At which strain along [001] under uniaxial stress does the volume per atom of BaO2 (I4/mmm) come to 15.720 Å³, within 0.010 Å³? We answer this with PBEsol calculations in VASP. Calculations are available only at -3, -2, -1 and 0 %.

Starting at -2 %, we obtain 15.822 Å³.

The value so far is too high. Since stretching a crystal usually gives it more volume, the next run used -3 %, which gave 15.724 Å³.

This value falls within the tolerance, and no further runs are needed.